Using vdW-DF-cx in VASP, we calculate the minimum direct gap of candidates from a set of 11 crystals that contain nitrogen, one at a time, until one lies within 0.100 eV of 2.125 eV. Each candidate comes with a known mean atomic mass, listed below.

| candidate | structure | mean atomic mass (u) |
|---|---|---|
| Si2GeSn3N8 | Cm | 42.6 |
| Hf5SiN8 | R-3m | 73.8 |
| SiGe5N8 | R-3m | 35.9 |
| Y2Sc2InN5 | C2/m | 45.3 |
| BN | P-6m2 | 12.4 |
| BN | wurtzite | 12.4 |
| InAlN2 | R-3m | 42.5 |
| ScGaN2 | P3m1 | 35.7 |
| LiN3 | C2/m | 12.2 |
| GaInN2 | P3m1 | 53.1 |
| KN3 | R-3m | 20.3 |

We can use a trend from earlier results here. For crystals that contain nitrogen, those with a higher mean atomic mass mostly have a smaller minimum direct gap.

Our first candidate, BN (wurtzite), gives a minimum direct gap of 8.254 eV. We are above the target. The next crystal, Hf5SiN8, has a higher mean atomic mass (73.8 u) and gives 1.238 eV. Too low. We pick Y2Sc2InN5, whose mean atomic mass is lower at 45.3 u, and obtain 1.251 eV. To bring the result up, we choose ScGaN2, whose mean atomic mass of 35.7 u is lower. Its result is 2.258 eV. The last two results give a linear estimate of about 37.0 u for the mean atomic mass. Of the crystals still left, SiGe5N8 is closest at 35.9 u. Its result is 2.078 eV. This crystal meets the target of 2.125 eV within the tolerance, so we stop after five runs.